Here the search runs over 8 crystals that contain germanium. The aim is an effective electron mass of 0.175 mₑ, within 0.010 mₑ, and each candidate is calculated separately with r2SCAN in VASP 6.6.1.

For each candidate, the minimum direct gap is already known from previous calculations, and the table below gathers them.

| candidate | structure | minimum direct gap (eV) |
|---|---|---|
| ZrSiGe2O6 | Pmm2 | 2.660 |
| Ca2GeO4 | Pbam | 3.535 |
| ZrHf2GeO8 | P2/m | 3.219 |
| Cs2GeSnBr2Cl4 | I4/mmm | 0.679 |
| Ge2PbTe2Se | Cm | 0.798 |
| ZnGe3O7 | C2 | 2.949 |
| Ge2SiN4 | Cc | 3.264 |
| Ge2C3 | R-3m | 0.381 |

Among crystals that contain germanium, a larger minimum direct gap has mostly gone together with a larger effective electron mass in earlier results, and the search makes use of this.

The search starts with Ca2GeO4. Its effective electron mass is 0.404 mₑ. This is too high, so the next candidate should have a smaller minimum direct gap: Ge2PbTe2Se, with a minimum direct gap of 0.798 eV. It gives 0.448 mₑ. With Ge2PbTe2Se the value moved the wrong way. The minimum direct gap guides the search, but it does not decide everything, and we carry on. To bring the value down, we move to a smaller minimum direct gap and take Ge2C3, at 0.381 eV. The calculation gives 0.172 mₑ. This crystal satisfies the search, which ends here after three runs.